### Matching a wanted effective hole mass across crystals of space group Cm that contain sulfur

Using VASP with r2SCAN+rVV10, the workflow calculates the effective hole mass of 10 crystals of space group Cm that contain sulfur one by one until it finds a value of 0.67 mₑ, within 0.02 mₑ. The structures used here were relaxed beforehand with PBE+D3(BJ), a separate method from the one used for the properties. Each candidate's minimum direct gap has been calculated before, and the table below summarizes these results.

\begin{tabular}{lr}
\hline
candidate & minimum direct gap (eV) \\
\hline
W2Mo2SeS7 & 1.43 \\
Hf2Se3S & 0.72 \\
PtSn2SeS5 & 1.34 \\
Mo4SeS7 & 1.51 \\
Ga2InSe2S & 1.21 \\
WMoSeS3 & 1.44 \\
In3TeSeS & 0.69 \\
WMoSe3S & 1.41 \\
Mo2Se3S & 1.40 \\
Hf2SeS3 & 1.01 \\
\hline
\end{tabular}

For crystals of space group Cm that contain sulfur, a larger minimum direct gap has mostly been found together with a larger effective hole mass in earlier results. The search uses this to decide which candidate to calculate next. For PtSn2SeS5, the first crystal calculated, the effective hole mass is 0.51 mₑ. Since the result lies below the target, a crystal with a larger minimum direct gap is taken next: Mo4SeS7, at 1.51 eV, which gives 0.71 mₑ. A straight line through the last two results puts the target at a minimum direct gap of about 1.48 eV. Of the remaining candidates, WMoSeS3 comes closest with 1.44 eV, and it gives 0.69 mₑ. This crystal satisfies the target within the tolerance, which ends the search after three runs.